## Search over biaxial strain in the (100) plane for a target band gap in Sc2Se3 (Pnma)

This section determines the biaxial strain in the (100) plane that gives Sc2Se3 (Pnma) a band gap of 0.340 eV, within 0.006 eV, from revTPSS calculations in VASP 6.6.1. Before computing these values, we optimize the structures with r2SCAN. The available settings are limited to -2, -1, 0, +1 and +2 %.

We start at 0 % and obtain 0.307 eV.

The result lies below the target, so we probe -1 % to see which way the value moves. This run gives 0.271 eV.

A linear estimate from the last two runs places the target near +0.9 %. We run the closest available setting, +1 %, and obtain 0.337 eV.

This satisfies the tolerance, and the search concludes.